Sought: the strain along [110] under uniaxial stress that gives La2Zr2O7 (Fd-3m) a volume per atom of 13.888 Å³ ± 0.009 Å³. Method: PBEsol. Program: VASP. Calculations are available only at -3, -2, -1 and 0 %.

Starting at 0 %, the value obtained is 14.071 Å³.
The result is too high. The next setting, -1 %, was taken on the side indicated by the fact that stretching a crystal usually gives it more volume. It gave 14.008 Å³.
A straight line through the last two results puts the target near -2.9 %. At -3 %, the nearest setting available, the value is 13.882 Å³.
This is within the tolerance of the target, and the search ends.